Finding the share of Ge replaced by Si that gives BaAlGeH (P3m1) a chosen mean nearest-neighbour distance

Using Quantum ESPRESSO with PBE, we search for the share of Ge replaced by Si at which BaAlGeH (P3m1) reaches a mean nearest-neighbour distance of 2.160 Å, within 0.001 Å. Calculations are available only at the following settings: 0, 33.3, 66.7 and 100 %.

The first run, at 0 %, gives 2.165 Å. Since the first run already sat at one end of the range of settings and its value was too high, the remaining candidates all lie on one side of it. Of these, 66.7 % comes next, and it gives 2.157 Å. If we draw a straight line through the last two results, it meets the target near 42 %. We run at 33.3 %, the closest setting available, and obtain 2.160 Å. This lies close enough to the target, and we stop here.